The aim is to find which of 14 crystals that contain tin has an elastic constant C12 of 106.97 GPa, to within 4.00 GPa. The elastic constant C12 is calculated with CHGNet 0.3.0 in the chgnet package, one candidate at a time. Values of the volume per atom for all candidates, obtained in earlier calculations, are collected in the table below.

| candidate | structure | volume per atom (Å³) |
|---|---|---|
| GaSn2 | fluorite | 27.493 |
| IrSn2 | fluorite | 22.032 |
| Cs2SnF6 | P-3m1 | 21.095 |
| SnO2 | rutile | 12.594 |
| BaSnSO2 | P4/mmm | 18.568 |
| KLaSn2O6 | P4/mmm | 13.905 |
| Ba2SnO4 | I4/mmm | 17.094 |
| SnPbO3 | cubic perovskite | 14.054 |
| ZnSnP2 | I-42d | 23.210 |
| NiSn | CsCl type | 16.443 |
| Sn3Te2Se | P-3m1 | 31.167 |
| Sc2NiSnO6 | P-6m2 | 12.366 |
| Sr3HfSn2O9 | P4/mmm | 14.038 |
| Ti2MnSnO6 | R3 | 11.866 |

Previous work on crystals that contain tin shows that a larger volume per atom usually goes with a lower elastic constant C12. Within crystals that contain tin, this serves as a guide when choosing which candidate to calculate.

The search starts with KLaSn2O6, which gives 83.75 GPa. That falls short, so the next candidate is Ti2MnSnO6, with a smaller volume per atom of 11.866 Å³. The calculation gives 108.11 GPa. This is the crystal sought, as its value is close enough to 106.97 GPa.